**Searching crystals of four elements for a target electronic permittivity**

Goal of this workflow: among 11 crystals of four elements, find one whose electronic permittivity is within 0.100 of 3.893. The candidates are calculated one at a time in VASP 6.6.1 at the PBEsol level.

For reference, the candidates and their band gaps from earlier calculations are:

```
candidate          band gap (eV)
Sc2GeSnO7 (Cm)             3.506
MgZnTeSe (P3m1)            1.588
ScGaIn2O6 (P-6m2)          1.832
AlIn2B3N6 (P31m)           1.964
Ca2HfGeO6 (Fm-3m)          4.478
Ca2Zn2SeS3 (P3m1)          1.437
Si2GeSnO8 (Pm)             2.280
ZrHf2TiO8 (Cmmm)           2.582
HfTiSn2O8 (C2/m)           1.987
NaAsCO (R3m)               2.810
CsRbPt3S4 (Fmm2)           1.455
```

Previous results for crystals of four elements show electronic permittivity mostly decreasing as band gap increases, so the candidates are chosen with that in mind.

To begin, we calculate ScGaIn2O6 and obtain 4.631. The result is above the target. Next is Si2GeSnO8, whose band gap is larger at 2.280 eV, and it comes out at 4.002. Drawing a straight line through the two latest results, we expect the target near a band gap of 2.358 eV. The closest remaining candidate is ZrHf2TiO8 (2.582 eV), which gives 5.521. This did not go as the rule of thumb suggested: ZrHf2TiO8 took us further from the target, so there is more to it than the band gap. We need to come down, so we try Sc2GeSnO7, whose band gap of 3.506 eV is larger. The calculation gives 3.954. That matches 3.893 within the tolerance, so this crystal is the one, found after four runs.